**The density of crystals of space group P6/mmm that contain iridium: a search for a target value**

Calculations with r2SCAN in the unnamed code are used to search 8 crystals of space group P6/mmm that contain iridium. The target is a density of 17.57 g/cm³, with a tolerance of 0.20 g/cm³. One candidate is calculated at a time.

We already know the mean atomic mass of all candidates. It is listed below.

| candidate | mean atomic mass (u) |
|---|---|
| IrSn | 155.47 |
| LaIr3Si2 | 128.62 |
| LaIr3B2 | 122.86 |
| CeIr5 | 183.54 |
| LaIr5 | 183.34 |
| LaIr3Ge2 | 143.47 |
| YIr5 | 175.00 |
| SrGa2Ir3 | 133.95 |

Among crystals of space group P6/mmm that contain iridium, a higher mean atomic mass mostly goes with a higher density. We use this to guide the search.

The starting candidate is IrSn. The value obtained is 13.04 g/cm³. Too low. We move to a higher mean atomic mass and select LaIr5, with 183.34 u. There the value is 17.11 g/cm³. The result lies below the target. We therefore turn to a crystal with a higher mean atomic mass: CeIr5, at 183.54 u. Its value is 17.59 g/cm³. This crystal meets the requirement, and the search ends.